Goal: find the strain along [010] under uniaxial stress at which the uniaxial stress of Al4Ga4As5P3 (Pm) reaches 1.58 GPa, within 0.20 GPa. Calculated with PET-OMat-S in UPET. We can compute at -1.6, -0.8, +0.8 and +1.6 % and at no other settings.

First run at -0.8 %: -0.94 GPa. So far the value is too low. We know that more stretching needs more tensile stress. That points to +0.8 %, which gives 0.84 GPa. A line through the last two points hits the target near +1.47 %. Closest option is +1.6 %. Got 1.66 GPa. The result is within the tolerance. The search is finished after three runs.

All runs so far, in the order they were made:

| strain (%) | uniaxial stress (GPa) |
|---|---|
| -0.8 | -0.94 |
| 0.8 | 0.84 |
| 1.6 | 1.66 |